# Screening of crystals that contain antimony with respect to density

A crystal with a density of 4.680 g/cm³, within 0.200 g/cm³, was searched for among 10 crystals that contain antimony. To this end, the density was computed with VASP 6.6.1, using revTPSS, for one candidate at a time. The following table gives the known mean atomic mass for each candidate.

| candidate | structure | mean atomic mass (u) |
|---|---|---|
| In5Sb4P | R3m | 109 |
| Al4SbAs2P | R3m | 51 |
| Ca2Ag2SbAs | Pmm2 | 82 |
| CdAgSb | half-Heusler | 114 |
| Ga3InSbP3 | Cm | 67 |
| InSb | wurtzite | 118 |
| SrMg2Sb2 | P-3m1 | 76 |
| La2Sb | I4/mmm | 133 |
| YPdSb | half-Heusler | 106 |
| Lu4Sb3P | Pm-3m | 137 |

Among crystals that contain antimony, a higher mean atomic mass has been found in earlier results to go mostly with a higher density, and the selection was guided accordingly.

For YPdSb, the first candidate, the density was calculated as 7.554 g/cm³. The result lay above the target. Accordingly, a candidate with a lower mean atomic mass was selected, namely Al4SbAs2P (51 u), which gave 3.571 g/cm³. According to a linear estimate, the target corresponded to a mean atomic mass of about 66 u. The next candidate was Ga3InSbP3 (67 u), which gave 4.743 g/cm³. With this value, the crystal sought was found, and no further candidates were examined.